A target surface energy among films with (111) faces

Among 8 films with (111) faces, one with a surface energy of 0.746 J/m² is sought, within 0.080 J/m². The candidates are calculated one by one with PBEsol in VASP 6.6.1.

Each candidate has a known mean nearest-neighbour distance from previous calculations. The table shows these values.

```
candidate      crystal structure    film  mean nearest-neighbour distance (Å)
Cu(111)                      fcc  12.4 Å                                2.512
Cd3Ni(111)            Cu3Au type   9.5 Å                                2.745
Rh2P(111)           antifluorite   9.5 Å                                2.360
TaCo3(111)            Cu3Au type   6.2 Å                                2.487
CaCd3(111)            Cu3Au type   5.3 Å                                3.167
Cs2IrCl6(111)              Fm-3m   5.8 Å                                2.586
AgW3(111)             Cu3Au type   9.2 Å                                2.708
Ni3Pt(111)            Cu3Au type   6.2 Å                                2.502
```

The choice of candidate relies on earlier results for films with (111) faces. In those results, the surface energy is mostly lower where the mean nearest-neighbour distance is larger.

Candidate one is CaCd3(111). Its calculated surface energy is 0.621 J/m². The value falls short of the target. The search moves to a smaller mean nearest-neighbour distance. Cd3Ni(111) has 2.745 Å and gives 0.728 J/m². This matches the target of 0.746 J/m² within the tolerance. The search ends with this crystal.